This search goes through 12 crystals of three elements one at a time, calculating the bulk modulus with RPBE in SIESTA, until one reaches 36.4 GPa within 5.0 GPa.

From earlier calculations, the candidates have the following volumes per atom:

```
candidate         structure  volume per atom (Å³)
Lu2ScZn9              P-3m1                18.243
MgGeN2                 P3m1                12.915
Mg2TeS                  R3m                29.845
HfNbCl6               Fm-3m                30.255
Mg2SeS                P-4m2                26.111
ScAlO3                  R3c                10.197
PdPtBr8                Imm2                30.098
LiLa2Rh2             P4/mbm                23.930
AlInBi2                Pmmm                29.648
Ge2SnPb               P-4m2                33.492
RbHgF3     cubic perovskite                20.241
YScN2                P4/mmm                13.518
```

Among earlier results for crystals of three elements, those with a larger volume per atom mostly have a lower bulk modulus, which guides the choice here.

For RbHgF3, the first candidate, the bulk modulus is 54.2 GPa. Too high. A larger volume per atom should help, so LiLa2Rh2 (23.930 Å³) comes next, giving 61.0 GPa. For LiLa2Rh2 the value went the wrong way despite the rule of thumb, which shows that the volume per atom does not decide everything. We carried on. Since the value is above the target, Mg2SeS is chosen next for its larger volume per atom of 26.111 Å³. It yields 47.4 GPa. A straight line through the last two results puts the target at a volume per atom of about 27.875 Å³. Of those left, AlInBi2 comes nearest (29.648 Å³), and it gives 41.6 GPa. From the last two runs, a linear estimate points to a volume per atom of about 32.819 Å³. Ge2SnPb, with 33.492 Å³, is closest among the rest and yields 36.1 GPa. Ge2SnPb gives 36.1 GPa, close enough to 36.4 GPa.